Screening crystals that contain nitrogen by minimum direct gap

Our target is a minimum direct gap of 1.639 eV, within 0.070 eV, among 14 crystals that contain nitrogen. The minimum direct gap is calculated one crystal at a time with LDA in VASP 6.6.1. For the structures, we relied on a prior relaxation with r2SCAN.

The mean atomic mass is already known for every candidate, as listed below.

```
candidate   structure  mean atomic mass (u)
Al2B3P2N3          Cm                    19
Sc3Ga2InN6       P3m1                    39
Ge2SiN4            Cc                    33
GeSnN2           Ima2                    55
Zr3Si3N8           R3                    34
MgMoN2       P6_3/mmc                    37
MgZn2N2         P-3m1                    37
YIn4N5           C2/m                    62
YCN              C2/m                    38
Sc3InN4        P2_1/m                    38
Ga3InN4        P6_3mc                    48
YGaIn4N6           Cm                    58
ScAlN2           C2/m                    25
Si3Sn3N8           R3                    39
```

We can use a trend from earlier results. For crystals that contain nitrogen, the minimum direct gap is mostly smaller where the mean atomic mass is higher.

We begin with GeSnN2, which gives 1.522 eV.

Too low, so we move to a lower mean atomic mass and try Ga3InN4 (48 u), which gives 1.173 eV.

Ga3InN4 does not follow the rule of thumb, as its result lies further from the target. So the mean atomic mass alone does not settle it, and we continue. Since the result is below the target, we pick Si3Sn3N8, with a lower mean atomic mass of 39 u. Result: 1.505 eV.

Drawing a straight line through the two latest results, we expect the target near a mean atomic mass of 35 u. We take Zr3Si3N8 (34 u) and get 2.346 eV.

That is too high, so next we take a crystal with a higher mean atomic mass: YCN, whose mean atomic mass is 38 u. It gives 1.180 eV.

Below the target, so we choose MgMoN2, whose mean atomic mass of 37 u is lower, and obtain 1.591 eV.

That is within the tolerance, so the search is over.